**Setting the volume per atom of Ga2In3As2P3 (R3m) by varying the pressure**

At which pressure does the volume per atom of Ga2In3As2P3 (R3m) reach 23.12 Å³, within 0.06 Å³? Runs with r2SCAN+D4 in the unnamed code answer this. The choice is limited to 0, 1, 2, 3 and 4 GPa, since calculations are possible at these settings and at no others.

The search begins at 0 GPa, with a result of 24.32 Å³. It is known that pressure lowers the volume per atom. Because the current value is too high, the next run used 1 GPa and obtained 23.98 Å³. Right direction, too small a step. The next run, at 2 GPa, gives 23.68 Å³. Drawing a straight line through the last two results puts the target near 3.9 GPa. The run at 4 GPa, the nearest setting, gives 23.12 Å³. This is within the tolerance. The search is complete after four runs.